### Pressure as a handle on the volume per atom of LaB6 (Pm-3m)

In this exercise, the pressure is varied until the volume per atom of LaB6 (Pm-3m) lies within 0.030 Å³ of 9.985 Å³. The volume per atom is calculated with r2SCAN in the unnamed plane-wave code. You may choose from 0, 2.5, 5 and 10 GPa, and no other settings are possible.

At 0 GPa, the first run gives 10.231 Å³. So far the result is too high, and it is known that pressure lowers the volume per atom. The search therefore continues with 5 GPa and obtains 9.964 Å³. That is close enough to 9.985 Å³ to lie within the tolerance, so the search stops after two runs. If one interpolates between the runs, 9.985 Å³ itself falls at about 4.61 GPa.